A target effective electron mass among crystals of space group P3m1

This part of the data set looks for a crystal among 16 crystals of space group P3m1 whose effective electron mass is 0.749 mₑ, to within 0.030 mₑ. Candidates are calculated one after the other with r2SCAN in VASP 6.6.1. For each candidate, the band gap is already available from earlier calculations and is collected in the table that follows.

| candidate | band gap (eV) |
|---|---|
| Al3P2N | 0.589 |
| La2Y2Al2O9 | 2.507 |
| Cd3Hg3SeS5 | 0.344 |
| MgZnCd2Te4 | 1.482 |
| Ge2SnTe2Se | 0.582 |
| Cd6TeSe3S2 | 0.340 |
| Ga5InAs6 | 0.447 |
| Mg5HgS6 | 1.795 |
| Ga6As5P | 1.029 |
| KNa5Sb2 | 0.877 |
| YScInN3 | 1.557 |
| YAlP2 | 1.660 |
| MgSnPbS3 | 0.348 |
| Mg6Te2Se3S | 2.195 |
| Be2Hg2SeS3 | 0.784 |
| ScAlB2N4 | 2.273 |

For crystals of space group P3m1, earlier results show that the band gap and the effective electron mass mostly rise together, with a larger band gap usually meaning a larger effective electron mass. This pattern guided which candidates were tried. A first calculation, for KNa5Sb2, returns 0.127 mₑ. Being below the target, this calls for a larger band gap. The next candidate is therefore La2Y2Al2O9, whose band gap of 2.507 eV leads to 0.729 mₑ. That result matches the target of 0.749 mₑ, so this crystal is the one that was sought.